In2B3N5 (Fmm2): density as controlled by pressure

The question addressed here is what pressure gives In2B3N5 (Fmm2) a density of 4.89 g/cm³, to within 0.01 g/cm³. Each step is a calculation with rev-vdW-DF2, carried out in VASP. The available settings are limited to 0, 0.5, 1 and 1.5 GPa.

The search begins at 0 GPa, which yields 4.78 g/cm³.

The current value is too low, and pressure raises the density. The search therefore continued with 1 GPa, which produced 4.89 g/cm³.

The result falls within the tolerance, which completes the search.